The question is which share of In replaced by Al brings the mean nearest-neighbour distance of InAs (zinc blende) to 2.5076 Å, with a tolerance of 0.0090 Å. It is answered with PBEsol calculations in VASP 6.6.1. Results can be obtained for 0, 25, 50, 75 and 100 %, and for no setting in between or beyond.

The initial run is at 25 %. It gives 2.5369 Å. The result lies above the target. With only one run the trend is unknown, so 0 % is tried next and gives 2.6382 Å. The previous step went in the wrong direction, so 75 % is tried instead, with the result 2.4863 Å. Runs at 25 % and 75 % lie on either side of the target, so 50 % is tried in between, giving 2.5119 Å. The value falls inside the tolerance, which ends the search.